The aim was to identify which of 12 point defects in crystals that contain sulfur had a change in volume per atom of 3.60 % within 0.20 %. Candidates were calculated one after the other with rev-vdW-DF2 in VASP 6.6.1.

Prior calculations supplied the distance to the site's neighbours for the candidates, which is tabulated as follows.

```
candidate,crystal structure,defect,mean distance to neighbours (Å)
MnPS3,C2/m,"Sn-doped, cell of 30 atoms",2.8492
W2Mo2Se7S,P3m1,"Fe-doped, cell of 36 atoms",2.4496
Ti2TeSe2S,P3m1,"Nb-doped, cell of 24 atoms",2.6858
WMoSe3S,P3m1,"P-doped, cell of 24 atoms",2.4291
TaCrS4,P-6m2,"Sn-doped, cell of 24 atoms",2.5546
TiMoTe2S2,P3m1,"Sc-doped, cell of 24 atoms",2.4482
W3MoSe7S,P3m1,11.1% Bi,2.7844
TiMo3S8,P-6m2,16.7% Nb,2.4552
TiMoS4,P-6m2,"V-doped, cell of 24 atoms",2.3611
W2Te3S,Pm,25% Sb,2.6686
MoSeS,P-6m2,"Sc-doped, cell of 24 atoms",2.5134
SnSeS,P3m1,11.1% As,2.7293
```

Previous results on point defects in crystals that contain sulfur showed the distance to the site's neighbours and the change in volume per atom mostly rising together, those with a larger distance to the site's neighbours having a larger change in volume per atom. This guided the search.

1. The calculation for SnSeS with 11.1% As, the first candidate, yielded -1.34 %.
2. The value lay below the target, and the search moved to a larger distance to the site's neighbours. The candidate Sn-doped MnPS3, with a distance to the site's neighbours of 2.8492 Å, gave 4.31 %.
3. A straight line through the last two results placed the target at a distance to the site's neighbours of about 2.8341 Å. Of the remaining candidates, W3MoSe7S with 11.1% Bi came closest, with 2.7844 Å, and gave 3.59 %.

This crystal was therefore identified as the one sought, and the search ended after three runs.